**Finding the pressure that gives CsPbBr3 (cubic perovskite) the wanted mean nearest-neighbour distance**

Which pressure gives CsPbBr3 (cubic perovskite) a mean nearest-neighbour distance of 3.1991 Å, within 0.0050 Å? Calculations with PBE in VASP 6.6.1 settle this. The workflow accepts only 0, 0.5, 1 and 2 GPa as settings, so the answer has to come from this list.

At 0.5 GPa, the first calculation yields 3.2265 Å. The current value is too high. Physics tells us that pressure usually brings the atoms closer together. On that basis we pick 2 GPa next and get 3.1602 Å.

Fitting a straight line to the last two runs puts the target near 1.12 GPa. We take 1 GPa, the closest setting, which yields 3.2022 Å. With this result inside the tolerance, the search is complete.